Among 13 crystals of space group P4_2/mmc, we are looking for a shear modulus of 93.59 GPa, within 4.00 GPa, calculating one candidate after another with MACE-MPA-0 in MACE. We already have the volume per atom for all candidates from earlier work, as follows.

| candidate | volume per atom (Å³) |
|---|---|
| CuS | 18.0 |
| Ni2AuSn | 14.9 |
| SrTiSnPbO6 | 13.1 |
| BaSrHfSnO6 | 14.4 |
| LaNbAlPbO6 | 12.5 |
| KSrZrNbO6 | 14.1 |
| VMn2Al | 12.4 |
| BaSrHfTiO6 | 13.6 |
| TaW3 | 16.8 |
| CuSe | 21.2 |
| CuO | 11.2 |
| PdS | 19.3 |
| ReW3 | 16.0 |

Earlier results for crystals of space group P4_2/mmc show that those with a larger volume per atom mostly have a lower shear modulus. We use this to guide the choice.

First up is VMn2Al, with a shear modulus of 106.02 GPa.

The result is above the target, so the next pick has a larger volume per atom. That is BaSrHfTiO6, with 13.6 Å³, and it gives 101.43 GPa.

A linear estimate from the last two results points to a volume per atom near 15.6 Å³. The nearest remaining candidate is ReW3 (16.0 Å³), which gives 95.97 GPa.

This crystal meets the target of 93.59 GPa, which completes the search.